### Screening crystals of space group R3m by effective electron mass

Which of 10 crystals of space group R3m has an effective electron mass of 0.804 mₑ, within 0.010 mₑ? You calculate the effective electron mass for one candidate at a time with PBEsol in the unnamed plane-wave code. We start from known values. The next table gives the band gap of each candidate from earlier work.

| candidate | band gap (eV) |
|---|---|
| Al3InSb3As | 0.5 |
| KLiNb2O6 | 2.5 |
| Mg2Cd2TeSe3 | 0.8 |
| Ge2SnN4 | 1.0 |
| ScZnInO4 | 1.8 |
| Zn5Te3S2 | 0.3 |
| ZnPbSeS | 0.8 |
| GaInCdO4 | 0.7 |
| Mg2Zn3TeSe4 | 0.5 |
| Al5Sb4As | 0.4 |

For crystals of space group R3m, previous calculations show that band gap and effective electron mass mostly rise together. A larger band gap thus points to a larger effective electron mass, and we choose accordingly.

1. The first candidate is Al3InSb3As, and its effective electron mass comes out as 0.142 mₑ.
2. Too low, so you choose KLiNb2O6, whose band gap is larger at 2.5 eV. The calculation gives 0.811 mₑ.

The value is close enough to 0.804 mₑ, so this crystal is the answer.